Calculations with UPET, using PET-MAD-S 1.6, are performed candidate by candidate in order to find which of 10 crystals that contain vanadium has a formation energy of -0.423 eV/atom, within 0.040 eV/atom. From earlier work, the mean nearest-neighbour distance is available for each of the candidates, and is collected in the following table.

```
candidate  structure  mean nearest-neighbour distance (Å)
ScVSbP        P6_3mc                                2.523
Ti3VSi4           Pm                                2.450
VWMoSi6         Fmm2                                2.559
HfTi2VN4        Pmm2                                2.124
VRuGe          P-6m2                                2.531
Nb2VCN2       I4/mmm                                2.101
TaNb2VN4        P3m1                                2.181
VRu        CsCl type                                2.590
Ta5NbV2C8       P2/m                                2.181
ZrV3Rh12       Im-3m                                2.647
```

In earlier results for crystals that contain vanadium, the mean nearest-neighbour distances and formation energies have mostly risen together, a larger mean nearest-neighbour distance usually meaning a higher formation energy. The selection follows this pattern. The calculation for Ti3VSi4, the first candidate, yields -0.707 eV/atom. This is too low, so a crystal with a larger mean nearest-neighbour distance is taken next: VRu, whose mean nearest-neighbour distance is 2.590 Å. It gives -0.295 eV/atom. The two most recent results, taken as lying on a straight line, indicate a mean nearest-neighbour distance of approximately 2.547 Å. VWMoSi6, with 2.559 Å, is closest to this and yields -0.396 eV/atom. As the value lies within the tolerance of the target, this crystal is the one sought, found after three runs.